Finding the biaxial strain in the (001) plane that gives LiCrRu2 (Heusler) a target mean nearest-neighbour distance

We look for the biaxial strain in the (001) plane at which LiCrRu2 (Heusler) has a mean nearest-neighbour distance of 2.515 Å, within 0.001 Å, and run PET-MAD-S 1.6 calculations in UPET to find it. Runs exist only at the following settings: -1, -0.5, 0, +0.5 and +1 %.

Starting at 0 %, the calculation gives 2.510 Å. So far the result is too low. Because stretching a crystal usually moves its atoms apart, the next run uses +0.5 % and obtains 2.516 Å. This lies within the tolerance, so the search stops.